The search looks among 10 crystals of space group R3 for one with a minimum direct gap of 6.69 eV, within 0.09 eV. Each candidate is calculated in turn with PBEsol0 in VASP 6.6.1. The geometries come from an earlier relaxation with PBEsol.

The table lists the candidates with their known mean atomic mass.

\begin{tabular}{lr}
\hline
candidate & mean atomic mass (u) \\
\hline
Mg2ZrTiO6 & 28.37 \\
Mg2TiSiO6 & 22.06 \\
AlIn3O6 & 46.74 \\
ScAlIn2O6 & 39.76 \\
LiNb2AgO6 & 39.66 \\
YGa2InO6 & 43.92 \\
Y2ScBiO6 & 52.77 \\
GaIn2BiO6 & 60.43 \\
ScGa3O6 & 35.01 \\
ScAlGa2O6 & 30.74 \\
\hline
\end{tabular}

The search was guided by earlier results for crystals of space group R3. In these, the minimum direct gap is mostly smaller where the mean atomic mass is higher. The first calculation, for Y2ScBiO6, gives 4.87 eV. The result is below the target. So the next candidate has a lower mean atomic mass: ScAlGa2O6, at 30.74 u. It gives 6.70 eV. This crystal is therefore the one sought.